# Finding the strain along [0001] under uniaxial stress that gives Si3N4 (P6_3/m) a target maximum zone-centre phonon frequency without LO shift

We look for the strain along [0001] under uniaxial stress at which Si3N4 (P6_3/m) has a maximum zone-centre phonon frequency without LO shift of 1047.95 cm⁻¹, within 1.00 cm⁻¹, and run PBEsol calculations in VASP to find it. A run is possible at -2.4, -1.6, -0.8 and 0 %, and at no setting in between or beyond.

We start at 0 % and obtain 1040.45 cm⁻¹. A value that is too low at the outermost setting leaves only one direction open. The search therefore tries −1.6 % next and obtains 1056.08 cm⁻¹. From a linear estimate through the last two points, the target lies near −0.77 %. We take −0.8 %, the nearest setting, and get 1048.25 cm⁻¹. That matches the target of 1047.95 cm⁻¹ within the tolerance, and the search ends after three runs.

The table below gives each run in the sequence in which it took place.

| strain (%) | max. phonon at Γ, no LO shift (cm⁻¹) |
|---|---|
| 0 | 1040.45 |
| −1.6 | 1056.08 |
| −0.8 | 1048.25 |